At which strain along [001] under uniaxial stress does the volume per atom of ScAlInN3 (Imm2) come to 10.891 Å³, within 0.006 Å³? Calculations with SevenNet-l3i5+D3(BJ), run in SevenNet, are used to answer this. The available settings are limited to 0, +0.8, +1.6 and +2.4 %.

First, 0 % is tried, giving 10.809 Å³. The value so far is too low. Since stretching a crystal usually gives it more volume, +1.6 % was run next. It gave 10.890 Å³. With this, the target of 10.891 Å³ is matched within the tolerance. The search ends here.